The goal is an elastic constant C11 of 153.39 GPa, within 10.00 GPa. We test 12 crystals that contain oxygen one by one, using PBE in Quantum ESPRESSO.

The formation energy of the candidates, from earlier calculations, is listed below.

\begin{tabular}{lr}
\hline
candidate & formation energy (eV/atom) \\
\hline
LiTaO3 (R3c) & -2.713 \\
Sc2AlBiO6 (R-3) & -2.657 \\
In2MoO6 (P4\_2/mnm) & -1.623 \\
Mg4Al6SO12 (I-43m) & -2.805 \\
AlGaAg2O4 (P-3m1) & -1.569 \\
ZnO (zinc blende) & -1.410 \\
VPO4 (I-4) & -2.169 \\
ZnGa2O4 (spinel) & -1.751 \\
SnO2 (P3\_121) & -1.264 \\
ScAlO3 (R3c) & -3.212 \\
HfGeO4 (P-42\_1m) & -2.477 \\
CaTaO3 (cubic perovskite) & -2.755 \\
\hline
\end{tabular}

The choice follows a trend from earlier results for crystals that contain oxygen: where the formation energy is higher, the elastic constant C11 is mostly lower.

A first calculation, for SnO2, gives 19.87 GPa. Since this is too low, a crystal with a lower formation energy is taken next: ZnGa2O4, with a formation energy of −1.751 eV/atom, which gives 226.18 GPa. Linear estimate: a formation energy of about −1.579 eV/atom. Nearest remaining candidate: AlGaAg2O4, at −1.569 eV/atom. Result: 243.92 GPa. The value for AlGaAg2O4 moved away from the target. Thus formation energy is not the only factor. We go on. Since the value is too high, we try ZnO. Its formation energy of −1.410 eV/atom is higher. The result is 157.10 GPa. This is the crystal sought. In total, four runs were made.